The aim is to find the pressure that brings the lattice parameter c of NbMoN2 (P-3m1) to 5.7100 Å, within 0.0030 Å. Each run is an SCAN calculation in VASP. For reference, the available settings are 0, 5, 10 and 15 GPa, and no others.

We begin at 0 GPa, which gives 5.7479 Å. It is known that pressure usually shortens the lattice parameters. With the current value too high, the next setting to try is 10 GPa, which yields 5.7091 Å. The result meets the target within the tolerance, which ends the search after two runs.